To find which of 13 single layers reaches an ionisation energy of 8.47 eV within 0.10 eV, the ionisation energy is calculated for one candidate after another with PBE0@PBE in GPAW. The crystal structures had been relaxed beforehand with r2SCAN. Earlier calculations give the band gap of each candidate:

| candidate | band gap (eV) |
|---|---|
| BaBi2Te4 | 2.228 |
| BiBrO | 4.050 |
| BaIn2Te4 | 1.817 |
| SbBrO | 3.286 |
| Al3Se2S | 3.377 |
| AlGaTe2 | 2.639 |
| PbI2 | 3.947 |
| Bi2Te3 | 2.092 |
| Pb3BiSb5Te12 | 1.759 |
| CdMoSeO6 | 5.790 |
| BiSbBr2O2 | 3.348 |
| ZrHf3Se5S3 | 2.168 |
| AlTe | 2.785 |

For single layers, previous results link a larger band gap to a higher ionisation energy in most cases, which informs the next choice.

First calculated: BiSbBr2O2, at 7.70 eV. The result falls short of the target. Next is a crystal with a larger band gap, BiBrO (4.050 eV), which gives 8.32 eV. To bring the value up, CdMoSeO6 is taken next, with a larger band gap of 5.790 eV. It gives 10.04 eV. The search ended without a match. The wanted crystal should have a band gap between 4.050 eV and 5.790 eV. None of the untried candidates lies in this interval. Closest: BiBrO, with 8.32 eV.